Among 8 crystals of two elements, one was sought whose mean nearest-neighbour distance came to 2.85 Å, to within 0.01 Å. The candidates were calculated one by one with revPBE, using GPAW.

The values of the mean atomic mass, known in advance for each candidate, are collected below.

```
candidate           mean atomic mass (u)
ScPd3 (Cu3Au type)                 91.05
InSb (zinc blende)                118.29
CoSi2 (fluorite)                   38.37
PbSe (rock salt)                  143.09
ZrS (NiAs type)                    61.64
TiSe (NiAs type)                   63.42
NiRu (P4/mmm)                      79.88
Al2Ru (I4/mmm)                     51.68
```

Among crystals of two elements, a higher mean atomic mass had mostly gone with a larger mean nearest-neighbour distance in earlier results. The choice of candidates followed this trend. The search began with InSb, which gave 2.89 Å. The value lay above the target. The next candidate therefore had a lower mean atomic mass: NiRu, with 79.88 u, which gave 2.61 Å. The value lay below the target. The next candidate therefore had a higher mean atomic mass: ScPd3, with 91.05 u, which gave 2.85 Å. This crystal matched the target, and the search was complete after three runs.